**Finding the biaxial strain in the (001) plane that gives Si4SnC5 (I-4m2) a chosen band gap**

At what biaxial strain in the (001) plane does the band gap of Si4SnC5 (I-4m2) reach 1.86 eV, to within 0.01 eV? We answer this with GFN1-xTB calculations in tblite. Calculations are available only at -1.5, -0.75, 0, +0.75 and +1.5 %, so the answer has to be one of these settings.

The search opens with a run at 0 %, which gives 1.82 eV.

Too low so far. Since one run alone does not show which way to go, a second one follows at -0.75 %, yielding 1.79 eV.

A linear estimate based on the last two results gives about +1.00 %. The closest setting available is +0.75 %, and there the result is 1.86 eV.

That is close enough to 1.86 eV, and the search stops after three runs.